## Finding a crystal with a target ionisation energy among sheets that contain chlorine

Using GPAW at the HSE06@PBE level, I search 9 sheets that contain chlorine for an ionisation energy of 8.887 eV, with a tolerance of 0.070 eV, calculating one candidate at a time. The structures used here had been relaxed beforehand with r2SCAN+D3(BJ), a different method.

Earlier calculations give the band gap for each candidate, as summarised below.

```
candidate          form  band gap (eV)
AlCl3          3 layers           6.78
GaTeCl         2 layers           3.08
Zn3CdCl8       2 layers           5.56
YCl3       single layer           6.64
ZnGeCl6        2 layers           3.97
Bi2BrClO2      2 layers           3.33
CdCl2          5 layers           4.92
AlClO          2 layers           7.48
Cd2I3Cl        2 layers           2.96
```

I guide the selection by a trend seen in earlier results for sheets that contain chlorine: a larger band gap mostly comes with a higher ionisation energy.

I start with GaTeCl, whose ionisation energy comes out as 7.007 eV.

Since the value is too low, the next candidate should have a larger band gap. I take AlCl3 (6.78 eV), which yields 8.771 eV.

With the result below the target, I move to AlClO, whose band gap of 7.48 eV is larger. The calculation gives 8.872 eV.

The value agrees with 8.887 eV within the tolerance, so this crystal is the answer to the search.